I wanted to find out which of 11 crystals that contain ytterbium had a minimum direct gap of 3.24 eV, within 0.07 eV. The candidates were calculated one at a time with PBE in VASP. Earlier calculations had given the mean nearest-neighbour distance for each candidate, as shown in the following table.

```
candidate	structure	mean nearest-neighbour distance (Å)
BaYbPCl	R3m	3.00
BaYbPI	R3m	3.10
YbMg2Bi2	P-3m1	3.01
YbNbO4	Cmmm	2.03
YbZnS2	R-3m	2.65
BaYbPBr	R3m	3.04
NaYbTe2	R-3m	3.11
Ba2YbSbO6	Fm-3m	2.23
YbPbTe2	R-3m	3.22
NaYbS2	R-3m	2.76
NaYbSe2	R-3m	2.89
```

Since earlier results for crystals that contain ytterbium mostly paired a larger mean nearest-neighbour distance with a smaller minimum direct gap, this was used to decide which candidate to try. For the first candidate, BaYbPI, the minimum direct gap was 1.51 eV. Since the result was below the target, I moved to a smaller mean nearest-neighbour distance and took Ba2YbSbO6 (2.23 Å). This gave 3.24 eV. This matched the target of 3.24 eV, and the search was stopped.